# Finding the share of Ge replaced by P that gives Ge (diamond) a set lattice parameter a

Task: find the share of Ge replaced by P at which Ge (diamond) has a lattice parameter a of 5.750 Å ± 0.001 Å, using SevenNet-0 in SevenNet. Runs can be done only at 0, 1.85, 3.12 and 6.25 %.

The run at 6.25 % comes first and returns 5.724 Å. With the starting setting at one end of the range giving too low a value, all remaining candidates lie on one side. Running 1.85 % gives 5.742 Å. The change helped but was not enough. At 0 %, further along, the result is 5.750 Å. The result is close enough to 5.750 Å, and the search ends here.

The table lists all runs described above in the order in which they were made.

| share replaced (%) | a (Å) |
|---|---|
| 6.25 | 5.724 |
| 1.85 | 5.742 |
| 0 | 5.750 |